Using LDA in CP2K 2026.2, we look for the pressure at which the minimum direct gap of Si3N4 (P6_3/m) equals 4.46 eV to within 0.01 eV. For this question the available settings are 0, 2.5, 5 and 7.5 GPa. Intermediate values cannot be run.

The first run, at 0 GPa, gives 4.36 eV. Because the first run already sat at the end of the range and came out too low, every remaining setting lies on one side of it. We therefore continued with 2.5 GPa and obtained 4.40 eV. The last step went the right way but not far enough, so we go on to 7.5 GPa. It gives 4.46 eV. The result lies within the tolerance, which completes the search after three runs.